## Search over biaxial strain in the (001) plane for a target volume per atom of CoNi4Si10 (I4/m)

We look for the biaxial strain in the (001) plane that brings the volume per atom of CoNi4Si10 (I4/m) to 13.505 Å³, to within 0.020 Å³, with MACE-MPA-0 calculations run in MACE 0.3.16. Only -2, -1, 0, +1 and +2 % are available as settings for the runs.

We start at 0 % and obtain 13.309 Å³. The current result is too low. Because stretching a crystal usually gives it more volume, the step goes to +2 %. It gives 13.506 Å³. The result is close enough to 13.505 Å³, and the search ends here.